# Hf2Al3Au (R-3m): matching a target density by adjusting the biaxial strain in the (11-20) plane

This search asks which biaxial strain in the (11-20) plane gives Hf2Al3Au (R-3m) a density of 10.32 g/cm³, within 0.03 g/cm³. The calculations are done with vdW-DF-cx in SIESTA. Runs can be done at -1.2, 0, +1.2 and +2.4 %, but not at any setting in between or beyond.

At +2.4 %, the first result is 9.83 g/cm³. So far the value is too low. Since stretching a crystal usually lowers its density, the next setting to try is +1.2 %, which gives 10.00 g/cm³. From a straight line through the two latest results, the target should be reached at about -1.1 %. Running at -1.2 %, the nearest option, gives 10.33 g/cm³. This result is close enough, so no further runs are needed.